Which strain along [010] under uniaxial stress gives BiSBr (Pnma) a band gap of 1.744 eV, within 0.008 eV, is determined here by calculations with PBE+D3(BJ) in VASP. Runs could be performed at 0, +1.2, +2.4 and +3.6 % and at no other settings.

A first calculation at +2.4 % gives 1.800 eV. The value exceeds the target, and with only one run the direction is unknown. A second run at +1.2 % gives 1.854 eV.

Drawing a straight line through the last two results puts the target near +3.6 %, so the next run is at +3.6 %, the closest setting available. It gives 1.750 eV. Since this is within the tolerance of the target value, the search was complete after three runs.